Using VASP 6.6.1 and PBEsol, we sought the strain along [001] under uniaxial stress at which the uniaxial stress of SrCu2O3 (Cmmm) comes to -3.132 GPa, with a tolerance of 0.300 GPa. Runs are available only at -3, -1.5, +1.5 and +3 %.

First result: -1.498 GPa, at -1.5 %.

-3 % is run next, because the value is too high and more stretching needs more tensile stress. It gives -3.092 GPa. The result is within tolerance, which ends the search after two runs.